The aim is to find the biaxial strain in the (001) plane at which Hf3NbO8 (P-4m2) has a volume per atom of 10.435 Å³, within 0.020 Å³. The volume per atom is calculated with PBEsol in Quantum ESPRESSO. Runs are possible only at the following settings: -2.25, -1.5, -0.75 and 0 %.

A first calculation at 0 % gives 10.683 Å³. The current value is too high. Since stretching a crystal usually gives it more volume, the next run moves to −0.75 %, which gives 10.563 Å³. A straight line through the last two runs reaches the target at about −1.55 %. The nearest available setting is −1.5 %, which gives 10.447 Å³. This is within the tolerance of the target, and the search stops after three runs.